### Screening films that contain arsenic for a target electron affinity

For 11 films that contain arsenic I look for an electron affinity of 2.671 eV, allowing 0.030 eV. The electron affinity is calculated in VASP with SCAN, one candidate after another. Before these calculations I relaxed the crystal structures with a different method, PBE.

I list the band gap of each candidate as found in earlier calculations.

| candidate | crystal structure | film | band gap (eV) |
|---|---|---|---|
| In3SbAsP(100) | – | 9 Å, As at the surface | 0.70 |
| AlInAs2(11-20) | R3m | 8.4 Å | 1.48 |
| In6BiSb2AsP2(100) | – | 9 Å, Bi at the surface | 0.34 |
| GaAs(110) | zinc blende | 12.2 Å | 1.01 |
| InAs(110) | zinc blende | 6.6 Å | 0.71 |
| LiBeAs(100) | P4/nmm | 7.5 Å | 1.64 |
| Al2SbAs(11-20) | R3m | 8.5 Å | 1.13 |
| Al2InAs3(010) | Imm2 | 6.2 Å | 0.41 |
| Al2Ga3As3P2(11-20) | R3m | 8.0 Å | 1.38 |
| GaInAsP(11-20) | R3m | 4.1 Å | 1.92 |
| GaIn4As5(100) | Imm2 | 6.5 Å | 0.70 |

The choice is guided by a trend seen earlier for films that contain arsenic. Where the band gap is larger, the electron affinity is mostly smaller. For In6BiSb2AsP2(100), the first candidate, the result is 4.037 eV. That is too high, so I turn to a crystal with a larger band gap: LiBeAs(100), whose band gap is 1.64 eV. It gives 2.691 eV. The search is complete after two runs, since this is the crystal sought.